Finding the biaxial strain in the (0001) plane that gives Zn2CdS3 (P3m1) a wanted strain normal to the plane

We look for the biaxial strain in the (0001) plane that brings the strain normal to the plane of Zn2CdS3 (P3m1) to -2.07 %, allowing a deviation of 0.20 %. The runs are Stillinger-Weber calculations carried out in LAMMPS 22 Jul 2025. Here the available settings are -2.4, -1.2, +1.2 and +2.4 %, and results exist for no others.

A first calculation at +1.2 % yields -1.00 %. We know that a crystal that is stretched in a plane usually gets thinner across it. With the value so far too high, this tells us to continue with +2.4 %, and that run yields -1.99 %. The result agrees with -2.07 % to within the tolerance, and no further runs are needed.